Using PBEsol in Quantum ESPRESSO, I looked for the biaxial strain in the (001) plane that brings the band gap of SrTi2PbO6 (I-42m) to 1.76 eV, to within 0.01 eV. I should say that runs are possible at 0, +1.5, +3 and +4.5 % and at nothing in between.

The first setting tried was 0 %, and it gave 1.89 eV. The first run was at one end of the available settings, and its result came out too high. That leaves only the settings on one side, so the next run used +1.5 %, which gives 1.86 eV.

The direction was right, but the step was too small. The next run, at +3 %, gave 1.76 eV. That meets the target within the tolerance, so there was no need to go further. In all, the search used three runs.